### Matching a required Young's modulus within a set of crystals that contain sodium

The task is to find which of 15 crystals that contain sodium has a Young's modulus of 29.8 GPa, within 2.0 GPa. The Young's modulus is calculated with PET-OMat-S in UPET, one candidate at a time.

Earlier calculations give the volume per atom of every candidate. These values are collected in the following table.

| candidate | structure | volume per atom (Å³) |
|---|---|---|
| NaLaPt10 | P6/mmm | 18.7 |
| Na4NiPdAs4 | C2/m | 22.2 |
| KNa2N9 | C2/m | 17.0 |
| Na3SbSe4 | I-43m | 27.0 |
| NaAgSe | P4/nmm | 22.4 |
| NaYInAg | P4mm | 25.5 |
| Ba3NaP | P6_3/mmc | 55.1 |
| Cs2NaBiF6 | Fm-3m | 20.3 |
| Na7Ag2P3 | C2/m | 37.3 |
| NaFe2Sb2 | I4/mmm | 21.2 |
| Na2BeSnS4 | I-4 | 23.1 |
| NaMgAs | P4/nmm | 23.4 |
| KNaLi2Se2 | P4mm | 23.0 |
| Rb3NaH4 | Pmmm | 24.3 |
| NaLi2As | Heusler | 16.6 |

Among crystals that contain sodium, a larger volume per atom has mostly gone together with a lower Young's modulus in earlier results, and the search makes use of this. First we calculate NaMgAs, which gives 48.1 GPa. Since the value is too high, the next candidate is Na3SbSe4, with a larger volume per atom of 27.0 Å³. Its result is 8.0 GPa. Joining the last two results by a straight line, we expect the target at a volume per atom of about 25.0 Å³. Among those left, NaYInAg (25.5 Å³) is nearest and gives 29.0 GPa. Its result lies within the tolerance of the target, so this is the crystal sought, found after three runs.